### Which biaxial strain in its plane puts the mean nearest-neighbour distance of SiGeSn2Se8 (single layer) where we want it

To find the biaxial strain in its plane that brings the mean nearest-neighbour distance of SiGeSn2Se8 (single layer) to 2.612 Å (within 0.002 Å), I ran a series of PET-OMat-S calculations with UPET. You can't pick an arbitrary value here. Runs are possible only at 0, +1.2, +2.4 and +4.8 %.

The first run, at 0 %, gives 2.570 Å. At this point the result is too low. The physics helps here: stretching a crystal usually moves its atoms apart. So +1.2 % is the sensible next step, and it returns 2.580 Å. Drawing a straight line through the last two points puts the target near +5.0 %. The closest setting I can use is +4.8 %, and it gives 2.613 Å. +4.8 % is the answer, with 2.613 Å, reached in three runs.